# Films that contain strontium: locating a crystal with a prescribed ionisation energy

Among 11 films that contain strontium, the aim was to find one with an ionisation energy of 3.7 eV within 0.1 eV. The ionisation energy was calculated for one candidate at a time with PBEsol in GPAW 26.7.0. The band gap of each candidate, known from earlier calculations, is listed below.

| candidate | crystal structure | film | band gap (eV) |
|---|---|---|---|
| SrTe(110) | rock salt | 14.0 Å | 1.459 |
| SrCaTi2O6(100) | I-42m | 8.1 Å | 2.481 |
| Sr3P4(010) | Fdd2 | 12.9 Å | 0.914 |
| BaSrPI(11-20) | R3m | 6.9 Å | 0.736 |
| Sr2MgWO6(100) | I4/m | 5.6 Å | 2.713 |
| SrZnCdAs2(11-20) | P3m1 | 8.6 Å | 0.571 |
| Sr2MgB2O6(100) | C2/m | 7.9 Å | 3.396 |
| SrH2(001) | – | 14 Å, H at the surface | 2.881 |
| SrAl2Si2(11-20) | P-3m1 | 8.4 Å | 0.388 |
| SrO(001) | rock salt | 10.3 Å | 2.536 |
| CsSrBr3(001) | Pnma | 12.1 Å | 4.051 |

Earlier results for films that contain strontium showed that those with a larger band gap mostly had a higher ionisation energy. This guided the choice of candidates.

1. The search began with SrCaTi2O6(100), which gave 6.2 eV.
2. The result was too high, so a crystal with a smaller band gap was chosen next: SrZnCdAs2(11-20), with a band gap of 0.571 eV. It gave 4.0 eV.
3. The value was above the target. A crystal with a smaller band gap, SrAl2Si2(11-20) at 0.388 eV, was calculated next and yielded 3.7 eV.

This crystal was therefore the one sought, and the search ended.